Task: find the share of C replaced by B at which the lattice parameter b of Ta3NbC2 (P2/m) reaches 3.126 Å, within 0.001 Å. Each run calculates the lattice parameter b with PET-OMat-S in UPET. Calculations can be run at 0, 6.25, 12.5 and 25 % and at no other settings.

The first run, at 0 %, gives 3.122 Å. The first run was made at an end of the range, and its value falls short of the target. This leaves settings on one side only, and 12.5 %, run next, gives 3.130 Å. A straight line through the last two runs reaches the target at about 6.2 %. The nearest available setting, 6.25 %, gives 3.126 Å. This is within the tolerance, so the search ends.